Tuning the volume per atom of W3Mo5N8 (P3m1) by biaxial strain in the (0001) plane

We determine the biaxial strain in the (0001) plane for which the volume per atom of W3Mo5N8 (P3m1) equals 10.493 Å³ within 0.020 Å³, and we do so by running PBE calculations in VASP. Only the settings 0, +1, +2 and +3 % are open to us for calculations.

At 0 %, our first run yields 10.209 Å³. So far the result is too low. We know that stretching a crystal usually gives it more volume. This points to +1 %, which yields 10.350 Å³. Drawing a straight line through the last two results, we place the target at about +2.0 %. At +2 %, the nearest setting we can use, the result is 10.490 Å³. This meets the target of 10.493 Å³ within the tolerance, and the search finishes after three runs.